Which of these 10 crystals of space group Cm has a minimum direct gap of 1.722 eV, within 0.070 eV? To answer that, the candidates were calculated one at a time with PBEsol in VASP 6.6.1.

Earlier calculations give the volume per atom for every candidate, listed here:

| candidate | volume per atom (Å³) |
|---|---|
| ZnGe2SnN4 | 13.332 |
| Mg2GeSe2O2 | 19.971 |
| Al4InBN6 | 10.363 |
| ScGa2In3As6 | 26.267 |
| Y2VAlO7 | 13.928 |
| B3AsP2 | 12.204 |
| K3Na3Cu6As4 | 21.598 |
| Al2GaIn3N6 | 13.063 |
| ZrHfPb2Se6 | 31.175 |
| Nb2SnPb3O9 | 14.673 |

For crystals of space group Cm, earlier results suggest a trend: the volume per atom and the minimum direct gap tend to move in opposite directions, so those with a larger volume per atom mostly have a smaller minimum direct gap. This guides which one to pick. For the first run I took ScGa2In3As6, and the result is 0.177 eV. Too low, so the next choice is a crystal whose volume per atom is smaller. That is Al2GaIn3N6, at 13.063 Å³, and it comes out at 0.872 eV. This is less than the target, which points toward a smaller volume per atom. Al4InBN6, with 10.363 Å³, gives 2.364 eV. Drawing a straight line through the last two points, the target should lie near a volume per atom of 11.525 Å³. The closest remaining candidate is B3AsP2 at 12.204 Å³, which gives 1.229 eV. So the search ends here with no hit. It is worth seeing how that conclusion is reached. The results and the guiding rule together say the wanted crystal should have a volume per atom between 10.363 Å³ and 12.204 Å³, and when I checked the candidates we had not run yet, none of them fell between those values. The closest result was B3AsP2's, at 1.229 eV.